A crystal with a minimum direct gap of 2.43 eV within 0.08 eV is sought among 8 crystals of space group P31m. The calculations, performed one candidate at a time, employ PBE0@PBE in GPAW 26.7.0. The crystal structures were relaxed beforehand with PBE. For every candidate, the mean atomic mass is available beforehand and is summarized in the table.

```
candidate   mean atomic mass (u)
Cd6TeSe2S3                  88.0
MgZn5O6                     37.3
Al5GaN6                     24.1
Al5GaP6                     32.5
Na2SO                       23.5
Al5GaAs6                    54.5
Al5GaSb6                    77.9
AlGa5N6                     38.3
```

For crystals of space group P31m, prior data suggest that the mean atomic mass and the minimum direct gap move in opposite directions: a higher mean atomic mass mostly coincides with a smaller minimum direct gap. This relation is used to guide the search. For the first candidate, Al5GaP6, the calculation yields 3.60 eV. The value lies above the target. The next candidate, Al5GaAs6, has a higher mean atomic mass of 54.5 u and gives 2.77 eV. With the result too high, Al5GaSb6 is selected for its higher mean atomic mass (77.9 u). Its calculated value is 1.94 eV. The search thus closes without a result. Within the framework of the guiding rule, the results indicate that the wanted crystal should have a mean atomic mass from 54.5 u to 77.9 u, a range that contains none of the untried candidates. The closest result, obtained for Al5GaAs6, was 2.77 eV.